# A step-by-step search among crystals that contain vanadium for a target mean nearest-neighbour distance

In this example we search among 9 crystals that contain vanadium. The goal is a mean nearest-neighbour distance of 2.10 Å, within 0.03 Å. We run r2SCAN calculations in the unnamed plane-wave code, one candidate after another.

Before starting, look at the mean atomic mass. The table gives it for all candidates.

| candidate | mean atomic mass (u) |
|---|---|
| VPbO2 (R-3m) | 72.5 |
| V2GeC (P6_3/mmc) | 46.6 |
| VO2 (C2/m) | 27.6 |
| VW (Cmmm) | 117.4 |
| ZrV6N7 (R-3) | 35.4 |
| Zr3Hf2VN6 (C2) | 63.8 |
| VS (WC type) | 41.5 |
| ZrTi2VSi4 (Pmmm) | 43.8 |
| TaV (P4/mmm) | 115.9 |

The mean atomic mass is a good guide here. For crystals that contain vanadium, earlier results show that a higher mean atomic mass mostly means a larger mean nearest-neighbour distance. We choose candidates with this in mind.

1. Our first choice is VS. For it we obtain 2.38 Å.
2. The result is above what we want. We turn to VO2, which has a lower mean atomic mass of 27.6 u. Its calculation gives 1.80 Å.
3. A linear estimate from the last two results places the target near a mean atomic mass of 34.8 u. The closest remaining candidate is ZrV6N7, at 35.4 u, giving 1.94 Å.

After three runs, the search has not found the crystal it was looking for. The search rule and the results so far both point to a mean atomic mass between 35.4 u and 41.5 u. We checked the remaining candidates against this range. None of them falls inside it. For comparison, the closest result was 1.94 Å, for ZrV6N7.